Strain along [010] under uniaxial stress needed for a chosen density in Cd2TeSe (Cm)

This entry tracks a search for the strain along [010] under uniaxial stress that brings the density of Cd2TeSe (Cm) to 5.647 g/cm³, within 0.005 g/cm³, using r2SCAN calculations in GPAW 26.7.0. Calculations are available only at the following settings: -3, -1.5, 0, +1.5 and +3 %.

Starting from 0 %, the first result is 5.638 g/cm³. The value so far is too low. Since stretching a crystal usually lowers its density, the next setting to try is -1.5 %, which gives 5.664 g/cm³. Here the available settings are simply too coarse. The target of 5.647 g/cm³ falls between neighbouring settings -1.5 % and 0 %, and neither result is within the tolerance. Interpolating in a straight line gives about -0.5 %. The closest actual result is 5.638 g/cm³, for 0 %.